## Target electron affinity in films that contain selenium

The target is an electron affinity of 2.9 eV, within 0.1 eV. The candidates are 14 films that contain selenium. They are calculated one after the other with HSE03 in VASP 6.6.1. These calculations start from structures already relaxed with PBEsol.

Below are the candidates with their band gap, taken from earlier calculations.

\begin{tabular}{lrrr}
\hline
candidate & crystal structure & film & band gap (eV) \\
\hline
LaCuSeO(100) & P4/nmm & 4.0 Å & 1.901 \\
GaCu2BSe4(100) & I-4 & 10.8 Å & 0.717 \\
Zn3BeSeS3(11-20) & P3m1 & 9.4 Å & 3.435 \\
Mg2SeS(11-20) & R-3m & 9.4 Å & 1.762 \\
Pb5TeSe2S2(11-20) & R-3m & 4.3 Å & 1.862 \\
Sn2SeS(110) & – & 8 Å, S at the surface & 1.006 \\
AlCuSe2(110) & I-42d & 3.9 Å & 3.255 \\
GeSnTeSe(11-20) & R3m & 6.3 Å & 0.551 \\
CdHgSeS(11-20) & R3m & 8.5 Å & 1.698 \\
Te2Se(100) & C2 & 10.8 Å & 0.937 \\
Hg3Te2Se(100) & I-4m2 & 4.5 Å & 1.559 \\
ZnHgSe2(11-20) & P3m1 & 8.3 Å & 1.928 \\
Ge2SnSe2S(11-20) & P3m1 & 5.9 Å & 0.638 \\
SnSe(110) & rock salt & 12.6 Å & 0.596 \\
\hline
\end{tabular}

Among films that contain selenium, those with a larger band gap mostly have a smaller electron affinity. We use this trend to choose the next candidate.

The search begins with Mg2SeS(11-20). The result is 3.5 eV. Too high. Next comes AlCuSe2(110), whose band gap is larger at 3.255 eV. Its result is 3.1 eV. This is too high. The next candidate should have a larger band gap. Zn3BeSeS3(11-20), at 3.435 eV, gives 2.8 eV. Its result meets the target of 2.9 eV. This crystal is the answer.